# Strain normal to the plane of GaInSbAs (Pmm2) as a function of biaxial strain in the (001) plane

For GaInSbAs (Pmm2), which biaxial strain in the (001) plane gives a strain normal to the plane of -1.44 %? Within 0.20 % is close enough. Calculations with PBEsol in VASP 6.6.1 will tell. We can only run the calculations at -1.5, -0.75, +0.75 and +1.5 %.

Run one, at -1.5 %, returns 1.50 %. The result so far is too high. Physics gives a guide here: a crystal that is stretched in a plane usually gets thinner across it. Following it, we choose +0.75 % and obtain -0.77 %. A linear estimate from the last two points puts the target near +1.41 %. We run at +1.5 %, the closest setting on offer, and get -1.56 %. This is within the tolerance, so the search ends.